Selecting from films with (11-20) faces that contain tellurium by electron affinity

The target is an electron affinity of 3.49 eV within 0.04 eV. Candidates are 13 films with (11-20) faces that contain tellurium, calculated successively with HSE06@PBE in GPAW. Geometries come from an earlier relaxation with PBE.

The band gap of each candidate is known from earlier calculations, as listed below.

```json
[
  {"candidate": "BeTe(11-20)", "crystal structure": "wurtzite", "film": "14.0 Å", "band gap (eV)": 2.8},
  {"candidate": "ZnCd2Te3(11-20)", "crystal structure": "P3m1", "film": "9.1 Å", "band gap (eV)": 2.1},
  {"candidate": "MgZnCdTe3(11-20)", "crystal structure": "P3m1", "film": "4.5 Å", "band gap (eV)": 3.0},
  {"candidate": "Cd3Hg3Te2Se4(11-20)", "crystal structure": "–", "film": "7 Å, Se at the surface", "band gap (eV)": 1.3},
  {"candidate": "CdPbTeSe(11-20)", "crystal structure": "R3m", "film": "8.7 Å", "band gap (eV)": 2.3},
  {"candidate": "Mg2ZnTe2S(11-20)", "crystal structure": "P3m1", "film": "6.5 Å", "band gap (eV)": 2.8},
  {"candidate": "Cd3TeSe2(11-20)", "crystal structure": "P3m1", "film": "9.0 Å", "band gap (eV)": 1.9},
  {"candidate": "MgZnTe2(11-20)", "crystal structure": "P3m1", "film": "6.7 Å", "band gap (eV)": 3.1},
  {"candidate": "MgCdTe2(11-20)", "crystal structure": "R3m", "film": "9.3 Å", "band gap (eV)": 2.5},
  {"candidate": "MgCd2Te3(11-20)", "crystal structure": "P3m1", "film": "7.0 Å", "band gap (eV)": 2.4},
  {"candidate": "Zn2TeS(11-20)", "crystal structure": "R3m", "film": "6.2 Å", "band gap (eV)": 2.7},
  {"candidate": "ZnCdTe2(11-20)", "crystal structure": "P3m1", "film": "6.8 Å", "band gap (eV)": 2.6},
  {"candidate": "CdTe(11-20)", "crystal structure": "wurtzite", "film": "11.7 Å", "band gap (eV)": 2.0}
]
```

Guided by earlier results, in which films with (11-20) faces that contain tellurium with a larger band gap mostly show a smaller electron affinity, the search proceeds accordingly.

First, Zn2TeS(11-20) is calculated: 3.41 eV. The result falls short of the target. Next is ZnCdTe2(11-20), with a smaller band gap of 2.6 eV, which yields 3.37 eV. Contrary to the rule of thumb, ZnCdTe2(11-20) moved the result away from the target. The band gap alone does not decide, and the search goes on. Since the value lies below the target, we turn to MgCdTe2(11-20), whose band gap is smaller at 2.5 eV. It gives 3.51 eV. This crystal is the one sought, and the search ends.